Identifying a crystal with a specified longitudinal speed of sound among crystals that contain titanium

We looked for a longitudinal speed of sound of 5.2 km/s, within 0.1 km/s, among 10 crystals that contain titanium. One candidate at a time was calculated with SevenNet-0 in SevenNet.

The table below lists the volume per atom of each candidate, taken from earlier calculations.

```
candidate	volume per atom (Å³)
Hf2TiVO8 (P2/m)	11.629
TiSnPb2O6 (Fm-3m)	13.270
Sr2TiTaO6 (Fm-3m)	12.922
Ti2ZnCdO6 (R3)	11.445
Hf2TiP2O (I4/mmm)	16.048
TiAu4Pt4 (Cm)	16.524
Li7TiO6 (R3)	9.334
TiTa4WC6 (C2/m)	10.959
Ti2CuAg (P3m1)	16.338
Ti3Co3SiGe2 (P-6)	13.553
```

Earlier results for crystals that contain titanium show that those with a larger volume per atom mostly have a lower longitudinal speed of sound. This trend guides the choice of candidates.

The first candidate was TiAu4Pt4, with a longitudinal speed of sound of 3.5 km/s.

To raise the result, the next candidate needed a smaller volume per atom. Sr2TiTaO6, with 12.922 Å³, gave 6.5 km/s.

The value was too high. The next candidate, Hf2TiP2O, has a larger volume per atom of 16.048 Å³, and it gave 5.2 km/s.

It is therefore the crystal that was looked for. The search required three runs.